Screening crystals of three elements by minimum direct gap

Calculations with PBE+U in VASP are run on one candidate at a time to find which of 11 crystals of three elements has a minimum direct gap of 5.4 eV, within 0.1 eV. Structural relaxation was done in a separate, earlier step with PBE, and the values here were computed on the resulting structures. The known mean atomic masses of the candidates are given in the table that follows.

```
candidate,mean atomic mass (u)
Zn2As2O7 (C2/m),35.7
Ta3VO10 (Pmm2),53.8
ZrSi2O6 (C2),27.0
ZnSiO3 (C2/m),28.3
LaY3O6 (Pm),50.2
CuAgBr2 (R3m),82.8
KFeTe2 (C2/c),87.5
Ti2N2O (Cmc2_1),27.9
ZnGeN2 (Pna2_1),41.5
Mg2As2O7 (C2/m),28.2
Ti3GeO8 (Pmmm),28.7
```

Among crystals of three elements, earlier results indicate that a higher mean atomic mass mostly goes with a smaller minimum direct gap, so the search was steered by the mean atomic mass of each candidate.

A first calculation, for Mg2As2O7, returns 3.0 eV.

The value falls short, so ZrSi2O6 is calculated next, as its mean atomic mass of 27.0 u is lower. This gives 5.4 eV.

That result matches the target of 5.4 eV, so this crystal is the one that was sought.